## Search over biaxial strain in the (0001) plane for a chosen density in Pd6GeBi (R-3m)

Runs with r2SCAN in VASP are used to find the biaxial strain in the (0001) plane at which Pd6GeBi (R-3m) has a density of 11.943 g/cm³, to within 0.030 g/cm³. Calculations are available only at the following settings: -1.5, 0, +1.5 and +3 %.

The first setting tried is +3 %, and the value there is 11.394 g/cm³. As the result to date is too low, and because stretching a crystal usually lowers its density, the search moves to +1.5 %. This gives 11.606 g/cm³. On a straight line through the two latest runs, the target falls at about −0.9 %. At −1.5 %, the nearest setting, the value is 11.954 g/cm³. As this falls within the tolerance, the search is complete.